The aim is to find the biaxial strain in the (100) plane at which HfTi4N5 (I4/m) has a density of 7.532 g/cm³ within 0.020 g/cm³, using PET-OMat-S calculations in UPET 0.3.1. Runs are available only at -4.5, -3, -1.5 and 0 %.

At 0 %, the starting point, the result is 7.237 g/cm³. The last result is too low. Given that stretching a crystal usually lowers its density, the search continues with -1.5 %. The result there is 7.386 g/cm³.

The last two results, joined by a straight line, point to about -3.0 %. We run the nearest available setting, -3 %, and obtain 7.538 g/cm³. This meets the target of 7.532 g/cm³ within the allowed deviation. No further runs are needed.